We are given 9 hafnium vacancies in crystals that contain sulfur. We look for one whose defect formation energy equals 6.2 eV to within 0.1 eV. Each candidate is calculated separately with MACE-MPA-0 in MACE. Before starting, we collect the maximum shift of a host atom of each candidate. These results come from earlier calculations and appear in the table below.

```
candidate      crystal structure                                                      defect  max. shift of a host atom (Å)
Hf2SeS3                        –  Hf vacancy (next to 5 S and 1 Se), sheet, cell of 35 atoms                           2.04
HfTaTe2S2                      –                         Hf vacancy, sheet, cell of 35 atoms                           0.27
HfSnSe2S2                      –                         Hf vacancy, sheet, cell of 35 atoms                           0.75
ZrHf3Si4Se2S2               I4mm   Hf vacancy (next to 4 S, 1 Se and 4 Si), cell of 47 atoms                           0.06
Hf3As2S3                   P-62m                                Hf vacancy, cell of 23 atoms                           0.30
HfTeS                          –                         Hf vacancy, sheet, cell of 35 atoms                           0.32
HfSO                       P2_13                                Hf vacancy, cell of 23 atoms                           0.22
HfS2                           –                         Hf vacancy, sheet, cell of 35 atoms                           0.15
Hf2Te3S3                       –           Hf vacancy (7-fold site), sheet, cell of 31 atoms                           0.91
```

For hafnium vacancies in crystals that contain sulfur, earlier results link the maximum shift of a host atom to the defect formation energy. A larger maximum shift of a host atom mostly comes with a higher defect formation energy. The search follows this trend.

We start with the Hf vacancy in HfTaTe2S2. The calculation gives 3.5 eV.

Too low. Next comes the Hf vacancy in Hf2Te3S3, with a larger maximum shift of a host atom of 0.91 Å. It yields 4.3 eV.

We are below the target. We therefore move to a larger maximum shift of a host atom. The candidate the Hf vacancy in Hf2SeS3 has 2.04 Å and gives 6.9 eV.

The results so far, together with the rule that guided the search, place the wanted crystal at a maximum shift of a host atom between 0.91 Å and 2.04 Å. None of the untried candidates has a maximum shift of a host atom in that range. The closest result was that of the Hf vacancy in Hf2SeS3, at 6.9 eV. The search therefore ends here without a match.